## Screening chlorine-doped crystals that contain boron for a chosen value of the change in volume per atom

Among 11 chlorine-doped crystals that contain boron, the aim is to find one with a change in volume per atom of 4.650 %, within 0.200 %, calculating one candidate at a time with PBEsol in VASP 6.6.1. For each candidate, the distance to the site's neighbours is already known from earlier calculations and is given in the following table.

```
candidate   crystal structure                      defect  mean distance to neighbours (Å)
BAs               zinc blende  Cl-doped, cell of 54 atoms                             2.31
LiB3C3                   Amm2  Cl-doped, cell of 28 atoms                             2.01
LiBO2                  P2_1/c  Cl-doped, cell of 32 atoms                             1.90
WB2                  P6_3/mmc  Cl-doped, cell of 48 atoms                             2.28
MnB2                   P6/mmm  Cl-doped, cell of 24 atoms                             2.31
HfB2                   P6/mmm  Cl-doped, cell of 24 atoms                             2.16
Ta3Nb3B4C2              P-3m1  Cl-doped, cell of 36 atoms                             2.55
NbMoB4                   Pmmm  Cl-doped, cell of 24 atoms                             2.23
KB6                     Pm-3m  Cl-doped, cell of 28 atoms                             2.24
HfTaB2                 P4/mmm  Cl-doped, cell of 32 atoms                             2.45
BaIr2B2                I4/mmm  Cl-doped, cell of 25 atoms                             2.71
```

For chlorine-doped crystals that contain boron, earlier results indicate that a larger distance to the site's neighbours usually comes with a smaller change in volume per atom. The search uses this as a guide. The first candidate is Cl-doped LiB3C3, with a change in volume per atom of 5.408 %. With the value too high, Cl-doped NbMoB4 follows, having a larger distance to the site's neighbours of 2.23 Å. It gives 6.799 %. Against the rule of thumb, Cl-doped NbMoB4 lands further from the target, which shows that distance to the site's neighbours alone does not decide the outcome. The search goes on. Since the value is too high, a crystal with a larger distance to the site's neighbours is chosen next. This is Cl-doped HfTaB2, with 2.45 Å, and it gives 1.581 %. To bring the value up, the next candidate is Cl-doped KB6, whose distance to the site's neighbours is smaller at 2.24 Å. The result is 4.625 %. The tolerance is satisfied, which identifies this crystal as the one the search was looking for.